I tried to determine the biaxial strain in the (0001) plane at which AlGa3In2As6 (P3m1) reaches a density of 5.175 g/cm³, allowing a deviation of 0.006 g/cm³. All runs were done with PBEsol in GPAW 26.7.0. Runs were possible only at -0.5, 0, +0.5 and +1 %, so I had to choose from these values.

I began with a run at 0 %, which gave 5.136 g/cm³. Because stretching a crystal usually lowers its density, and my value was too low, I tried -0.5 % next and obtained 5.175 g/cm³. Since this lies within the tolerance, I took it as the final result and stopped.